At which biaxial strain in the (001) plane does the volume per atom of Ti2Ni2Si3Ge (Pm) reach 14.57 Å³, within 0.02 Å³? Calculations with PBE in VASP answer this. Only the values 0, +1, +2 and +3 % can be sampled in the calculations.

The starting point is +2 %. It gives 14.43 Å³. The value is too low at this point. We moved to +3 %, since stretching a crystal usually gives it more volume. The new value is 14.58 Å³. At +3 %, the value is 14.58 Å³. This meets the target of 14.57 Å³. The search took two runs.